# Finding the volume per atom at which InPd (CsCl type) reaches the wanted pressure

This report tracks a search for the volume per atom that brings the pressure of InPd (CsCl type) to 0.1 GPa within 0.5 GPa, using PBE0 in VASP. Runs are possible only at 16.813, 17.163, 17.513 and 18.214 Å³.

Run 1 at 16.813 Å³ gives 5.3 GPa. So far the result is too high, and a smaller volume means a higher pressure. The search therefore moves to 17.163 Å³, giving 2.1 GPa. A straight line through the last two runs reaches the target at about 17.38 Å³. The nearest available setting, 17.513 Å³, gives 0.0 GPa. The target, 0.1 GPa, is met within tolerance. Search complete.